## Finding the biaxial strain in the (001) plane that gives AlCl3 (C2/m) a target mean nearest-neighbour distance

At which biaxial strain in the (001) plane does the mean nearest-neighbour distance of AlCl3 (C2/m) reach 2.3376 Å, within 0.0008 Å? Calculations with PBE+D3(BJ) in Quantum ESPRESSO answer this. Calculations are available only at the following settings: -0.75, 0, +0.75 and +1.5 %.

The first run, at -0.75 %, gives 2.3268 Å.

So far the result is too low. It is known that stretching a crystal usually moves its atoms apart. The search therefore continues with 0 % and obtains 2.3321 Å.

Drawing a straight line through the last two results puts the target near +0.78 %. At the nearest setting, +0.75 %, the result is 2.3375 Å.

This meets the target: at +0.75 % the value is 2.3375 Å, after three runs.